# A target formation energy among crystals of space group Imm2 that contain oxygen

Among 8 crystals of space group Imm2 that contain oxygen I want to find one with a formation energy of -1.91 eV/atom, within 0.03 eV/atom. The formation energy is computed with AM05 in SIESTA for one candidate after another. Earlier calculations give me the volume per atom for each candidate, as follows.

| candidate | volume per atom (Å³) |
|---|---|
| Al2W2SO7 | 11.1 |
| Zn3Sn2O5 | 15.3 |
| Mg2Zn2SiSnO8 | 10.7 |
| Al2W2S7O | 17.8 |
| Zn3Cd2O5 | 13.4 |
| BaRu2PbO6 | 12.5 |
| BaCaRu2O6 | 12.1 |
| Al2W2S5O3 | 15.0 |

Earlier results tell me that, for crystals of space group Imm2 that contain oxygen, the formation energy mostly follows the volume per atom. This guides which candidate I try next.

1. To begin, I calculate Al2W2S7O and obtain a formation energy of -0.75 eV/atom.
2. Too high, then. I move to BaCaRu2O6, whose volume per atom is smaller at 12.1 Å³, and get -1.86 eV/atom.
3. That is too high, so I turn to a crystal with a smaller volume per atom: Al2W2SO7, at 11.1 Å³. It gives -2.02 eV/atom.

Let me sum up where the search stands after three runs. Judging by the results and the rule I followed, the volume per atom I need lies between 11.1 Å³ and 12.1 Å³. No candidate left untried has a volume per atom in that window. The best I found was -1.86 eV/atom, for BaCaRu2O6.